The question is at which share of Si replaced by Ge the volume per atom of WSi2 (I4/mmm) reaches 13.40 Å³, within 0.08 Å³. I answer it with PBEsol calculations in the unnamed code. For this check, calculations are possible at 0, 25, 50, 75 and 100 % only, and I cannot add intermediate settings.

At 25 % the result is 13.74 Å³. The value is above the target. With only one point I cannot tell which way to move, so I ran a second calculation at 0 %, which gives 13.36 Å³. The result is within tolerance of the target, so no further runs are needed. Total: two runs. By interpolation, the setting for exactly 13.40 Å³ is close to 2.6 %.